### Finding the biaxial strain in the (001) plane that gives FeNi5Pt2 (P4/mmm) a chosen in-plane stress

I looked for the biaxial strain in the (001) plane at which the in-plane stress of FeNi5Pt2 (P4/mmm) reaches −1.376 GPa, within 0.200 GPa, by calculating it with EAM in LAMMPS. Only -1.5, -0.75, +0.75 and +1.5 % can be used as settings.

I started at +1.5 %, which gives 2.042 GPa. The value so far is too high. Since more stretching needs more tensile stress, I moved to −0.75 %, which gave −1.357 GPa. That is close enough to the target of −1.376 GPa, and no further runs were needed.